We determine, through calculations with SevenNet-0 in SevenNet, the pressure at which the lattice parameter a of GaCu6Sb (Pmm2) equals 4.2355 Å within 0.0040 Å. Runs were possible at 0, 5, 10 and 15 GPa and at no other settings, which limits the question to these points.

We begin at 15 GPa, which yields 4.1811 Å. The value so far was too low. Because pressure usually shortens the lattice parameters, the next run used 5 GPa, which gave 4.2379 Å. The value is therefore acceptable, and the search concludes after two runs in total.